## Tuning the volume per atom of K2ScTlBr6 (Fm-3m) by pressure

To find out which pressure brought the volume per atom of K2ScTlBr6 (Fm-3m) to 31.78 Å³ (within 0.40 Å³), I did a series of calculations in GPAW 26.7.0 with PBEsol. Only the settings 0, 2, 4 and 8 GPa were available for runs, so I could not check anything in between.

Starting at 8 GPa, I got 29.22 Å³. Since pressure lowers the volume per atom and the current value was too low, the next run went to 4 GPa. That run gave 31.88 Å³. That matched the target of 31.78 Å³ within the tolerance, so I stopped.